## Finding a target effective electron mass among crystals of four elements

Question: which of these 12 crystals of four elements reaches an effective electron mass of 0.52 mₑ, within 0.04 mₑ? We answer it with r2SCAN in VASP, one candidate per run.

Earlier calculations give the minimum direct gap of each candidate. The table lists them.

| candidate | structure | minimum direct gap (eV) |
|---|---|---|
| Sc2AlGaS6 | Cm | 1.140 |
| LuSc2AlO6 | P-6m2 | 4.115 |
| SrAl2SnO6 | I-42m | 1.438 |
| LaAlCu2O4 | C2/m | 1.842 |
| ZnAg2SiTe4 | I-4 | 1.060 |
| Ti4NiPt3Ge4 | R3m | 1.339 |
| Na2HgSiO4 | C222_1 | 2.143 |
| HfTi2SnO8 | P2 | 3.538 |
| Ca2NbBiO6 | Amm2 | 3.592 |
| YGa3InN5 | Imm2 | 1.277 |
| BaHfGa2O6 | P4/mmm | 2.957 |
| TiPbBi2O6 | Pmm2 | 1.993 |

Among crystals of four elements, the effective electron mass is mostly larger where the minimum direct gap is larger. This is known from earlier results. We choose candidates with it in mind.

1. Candidate 1 is BaHfGa2O6. We get an effective electron mass of 0.61 mₑ.
2. This is too high. So we pick a crystal with a smaller minimum direct gap: Na2HgSiO4, with 2.143 eV. It gives 0.49 mₑ.

So this crystal is the one we wanted. We stop.